### Finding the shear strain between [001] and [010] that gives MgZn2S3 (Cc) the wanted minimum direct gap

For MgZn2S3 (Cc), the shear strain between [001] and [010] is varied until the minimum direct gap is 2.45 eV within 0.01 eV. Each run is an LDA calculation in VASP. Possible settings: 0, +1.8, +3.6 and +5.4 % only.

The first run, at +5.4 %, gives 2.33 eV. The first run used an extreme setting and gave a value that is too low, so only settings on one side remain. Next is +3.6 %, which gives 2.39 eV. Drawing a straight line through the last two results puts the target near +1.8 %. Next run at +1.8 %, the nearest available, gives 2.45 eV. The search ends with this run, as the result lies within the tolerance.